**Searching films that contain tellurium for a target ionisation energy**

We search 12 films that contain tellurium for an ionisation energy of 5.02 eV within 0.04 eV, calculating each candidate separately with PBE in GPAW.

Earlier calculations supply these values of the mean nearest-neighbour distance for the candidates:

```
candidate        crystal structure                    film  mean nearest-neighbour distance (Å)
Ga2SiTe(11-20)                P3m1                   4.1 Å                               2.4688
Pb5TeS4(010)                  C2/m                   8.6 Å                               2.7769
Zn2TeS(11-20)                  R3m                   8.2 Å                               2.3903
GaCuTe2(110)                 I-42d                   4.3 Å                               2.5590
MgCdTe2(11-20)                 R3m                   7.0 Å                               2.7801
In2Te3(11-20)                 R-3m                   8.6 Å                               2.8349
Si5Te2O8(001)                    –  9 Å, Te at the surface                               1.7279
Ba2Te3(110)                 I4_1md                   9.4 Å                               3.1678
CdSnTe3(11-20)                 R3m                   8.7 Å                               2.8593
Ga2Te3(010)                     Cc                  19.3 Å                               2.6203
CdHgTeSe(11-20)                  –  9 Å, Te at the surface                               2.6990
MgTe(10-10)               wurtzite                   4.0 Å                               2.7387
```

This trend holds for films that contain tellurium in earlier results: as the mean nearest-neighbour distance gets larger, the ionisation energy mostly gets lower. It guides which candidate comes next.

1. The first candidate is Ga2Te3(010), with an ionisation energy of 4.89 eV.
2. The result falls short of the target. We pick GaCuTe2(110), with a smaller mean nearest-neighbour distance of 2.5590 Å, and obtain 5.00 eV.

With this result inside the tolerance, the search is complete.